## Candidate search by elastic constant C33 across crystals of space group P4/mmm

Target: an elastic constant C33 of 257 GPa, within 20 GPa, among 14 crystals of space group P4/mmm. Each candidate is calculated in turn with MACE-MPA-0 in MACE.

Known values of the volume per atom, from earlier calculations, are as follows.

| candidate | volume per atom (Å³) |
|---|---|
| Sr3Zr2SnO9 | 14.483 |
| Hf2VNi | 17.044 |
| SrFe2SnO6 | 12.012 |
| Ba2SrHf3O9 | 14.641 |
| LiHgO | 13.703 |
| Ba2NbBiO6 | 16.379 |
| HfCrCN | 10.350 |
| NbV3C4 | 9.684 |
| HfNbPb2O6 | 14.143 |
| InNi2Ag | 14.779 |
| MgGa6Pd | 18.963 |
| CaRu2PbO6 | 12.531 |
| Sr2TiCrO6 | 12.072 |
| Zn3Ni2Cu | 12.386 |

Guided by earlier results for crystals of space group P4/mmm, where a larger volume per atom mostly came with a lower elastic constant C33, the search picks candidates accordingly.

The first candidate is Hf2VNi, and its elastic constant C33 comes out as 177 GPa. The value is below target. A smaller volume per atom should help, so Ba2NbBiO6 (volume per atom 16.379 Å³) was run next and gives 210 GPa. Linear estimate from the last two results: a volume per atom of about 15.432 Å³. The closest candidate left is InNi2Ag, at 14.779 Å³, which yields 131 GPa. The result for InNi2Ag moved away from the target, against the rule of thumb, so volume per atom is not all that counts. The search continues. With the result too low, the search moves to Zn3Ni2Cu, whose volume per atom is 12.386 Å³, a smaller value. It yields 154 GPa. Next, HfCrCN, picked for its smaller volume per atom of 10.350 Å³ because the last value was too low. It returns 544 GPa. Drawing a straight line through the last two points places the target near a volume per atom of 11.848 Å³. SrFe2SnO6 (12.012 Å³) is nearest among those left and gives 245 GPa. Target of 257 GPa met. This crystal is the one the search was after.